Which of 15 crystals that contain oxygen has a density of 8.065 g/cm³, within 0.200 g/cm³? The density is calculated for one candidate at a time with PBEsol in VASP. Already available for all candidates is the mean atomic mass, listed here.

| candidate | mean atomic mass (u) |
|---|---|
| Cd2Sn3O8 (C2/m) | 54.53 |
| HfTi2TaO8 (Pmmm) | 48.60 |
| Ti4GeSnO12 (C222) | 31.93 |
| Ca3SbPO8 (R3m) | 30.84 |
| La3AlO6 (Cm) | 53.97 |
| Tl3Cu5O4 (C2) | 82.91 |
| ZrHfPb2O6 (Imm2) | 78.01 |
| TaNbO4F2 (Pmma) | 46.98 |
| La2WO6 (P2_12_12_1) | 61.96 |
| TiGe3N4O2 (P1) | 35.38 |
| Li3TaCo2O6 (C2/m) | 34.64 |
| CuO (P4_2/mnm) | 39.77 |
| Ta2GeSnO8 (P-4m2) | 56.77 |
| Bi2Se2O (P4/nmm) | 118.38 |
| InCuW2O8 (P2) | 56.17 |

In earlier results for crystals that contain oxygen, those with a higher mean atomic mass were mostly the ones with a higher density. This is used to pick the next candidate. For Ta2GeSnO8, the first candidate, the result is 8.717 g/cm³. With the value above the target, HfTi2TaO8 is tried next for its lower mean atomic mass of 48.60 u. The result is 7.151 g/cm³. From a linear estimate through the last two results, the target lies near a mean atomic mass of 53.37 u. The closest remaining candidate is La3AlO6, at 53.97 u, which gives 6.283 g/cm³. Contrary to the rule of thumb, the result for La3AlO6 is further from the target. The mean atomic mass alone does not settle the matter, and the search proceeds. For InCuW2O8, chosen for its higher mean atomic mass of 56.17 u after a result that was too low, the calculation gives 8.069 g/cm³. The target of 8.065 g/cm³ is met within the tolerance by this crystal, and no further candidates are needed.